# A survey of crystals of space group Cm in pursuit of a target minimum direct gap

Among 12 crystals of space group Cm, the search is for a crystal with a minimum direct gap of 1.462 eV, allowing 0.090 eV. Each candidate's minimum direct gap is computed in turn with vdW-DF in SIESTA. The geometries were not optimised in these calculations but taken from an earlier relaxation with PBEsol. For each candidate, the mean atomic mass is available in advance, as shown here.

| candidate | mean atomic mass (u) |
|---|---|
| AlGaSe3 | 66.72 |
| AlGaIn2P4 | 56.28 |
| Si3Ge3SnC | 54.11 |
| Ga4Te2SeS | 80.64 |
| AlGaIn2As4 | 78.25 |
| ZnGe2SnN4 | 48.17 |
| Zn4CdO5 | 45.39 |
| AlGa2N3 | 34.74 |
| Al3GaS6 | 34.30 |
| In4Te2SeS | 103.19 |
| MgGe2SnN4 | 43.04 |
| Ga3AlN4 | 36.52 |

Among crystals of space group Cm, previous calculations indicate that a higher mean atomic mass usually goes with a smaller minimum direct gap. This trend informs which candidate to examine next.

The first calculation, for Zn4CdO5, yields 0.727 eV. Too low, then. Moving to a lower mean atomic mass leads to Al3GaS6 (34.30 u), for which the calculation returns 1.893 eV. Linear estimation gives a mean atomic mass of about 38.40 u for the target. Among the candidates left, Ga3AlN4 lies nearest at 36.52 u, and its result is 2.681 eV. The result for Ga3AlN4 moved away from the target, against the rule of thumb, so the mean atomic mass is evidently not all that counts. The search continues. Since the value is too high, the next candidate should have a higher mean atomic mass. MgGe2SnN4, with 43.04 u, gives 1.504 eV. This crystal is therefore the one sought, and the search ends here.